At which pressure does the volume per atom of NbVS4 (Cmmm) reach 17.766 Å³, within 0.060 Å³? Calculations with PBEsol in VASP answer this. Only the settings 0, 2, 4 and 8 GPa are available for runs.

A first run at 0 GPa yields 18.230 Å³. So far the value is too high. Given that pressure lowers the volume per atom, 4 GPa is run next and produces 17.645 Å³. The target lies between the results at 0 GPa and 4 GPa, so the next run is at 2 GPa, between them. It gives 17.921 Å³. The results for 2 GPa and 4 GPa bracket 17.766 Å³, and no setting lies between them. Both miss the tolerance. 4 GPa is the closer, at 17.645 Å³. A straight line through the two results crosses the target at about 3.1 GPa.